We search among 13 crystals that contain hafnium for one with a volume per atom of 13.241 Å³. A difference of 0.400 Å³ is allowed. Each candidate is calculated in turn with PET-MAD-S 1.6 in UPET 0.3.1. Each candidate's mean atomic mass is known in advance. It is listed below.

| candidate | structure | mean atomic mass (u) |
|---|---|---|
| Hf2Ti3SiCN3 | Imm2 | 58.3 |
| Hf3Nb5C7N | Amm2 | 68.6 |
| HfTiNb2N4 | P2/m | 58.5 |
| Hf4RuN5 | I4/mmm | 88.5 |
| Hf3Nb2C5 | I4/mmm | 78.1 |
| HfTi5N6 | C2/m | 41.8 |
| HfTa2NbC4 | Cm | 85.2 |
| HfPbO4 | I4_1md | 74.9 |
| Cs2HfI6 | Fm-3m | 134.0 |
| Hf2W | Cmmm | 180.3 |
| HfIrSi2 | Pmn2_1 | 106.7 |
| HfNbW4C6 | P3m1 | 89.9 |
| Hf3TiVN5 | Imm2 | 70.4 |

We choose the next candidate with a rule from earlier results. For crystals that contain hafnium, the volume per atom is mostly larger when the mean atomic mass is higher.

First we calculate Cs2HfI6. Its volume per atom is 44.696 Å³.

Too high. We need a lower mean atomic mass, so we take HfTi5N6 (41.8 u). It gives 9.933 Å³.

The straight line through the last two results reaches the target at a mean atomic mass of about 50.6 u, and Hf2Ti3SiCN3 (58.3 u) is closest among those left. It gives 12.846 Å³.

So this is the crystal we were looking for.